# Finding the pressure that gives NiCuPdSn (F-43m) the mean nearest-neighbour distance we want

The question was at which pressure the mean nearest-neighbour distance of NiCuPdSn (F-43m) reaches 2.680 Å, within 0.002 Å. I answered it with PBE calculations in GPAW. Runs are possible at 0, 2.5, 5 and 7.5 GPa and at no setting in between.

The first run, at 2.5 GPa, gave 2.666 Å. With the current value too low, and given that pressure usually brings the atoms closer together, the sensible next step was 0 GPa. It produced 2.681 Å. That was close enough, so the search ended after two runs.